To find the biaxial strain in the (001) plane that brings the mean nearest-neighbour distance of MoB (I4_1/amd) to 2.035 Å within 0.002 Å, a series of LDA calculations was run in VASP. Calculations are, however, available only at -2.4, -1.6, -0.8 and 0 %, so the answer must be drawn from these settings alone.

The first run, at 0 %, gives 2.073 Å.
Because stretching a crystal usually moves its atoms apart, a value that is too high indicates which side of the range to explore. The next run, at −1.6 %, yields 2.048 Å.
A linear estimate from the last two points places the target near −2.43 %, so the next run is at −2.4 %, the closest setting available. It gives 2.036 Å.
This falls within the tolerance, and the search concludes after three runs.